# Finding the share of C replaced by B that gives LiC6 (P6/mmm) its wanted distance to the site's neighbours

This search targets a distance to the site's neighbours of 1.5009 Å, within 0.0030 Å, for LiC6 (P6/mmm). The variable is the share of C replaced by B, and PBEsol calculations in Quantum ESPRESSO 7.5 supply each value. Runs are available at 0, 2.78, 5.56 and 8.33 % and at no other settings.

The first run, at 0 %, gives 1.4365 Å. Because the opening run already sits at the end of the range and falls short of the target, the search can only continue in one direction. The next run uses 2.78 % and yields 1.4885 Å. The last step helps but does not reach the target. Moving on to 8.33 % yields 1.5022 Å. This meets the target of 1.5009 Å within the tolerance, so no further runs are needed.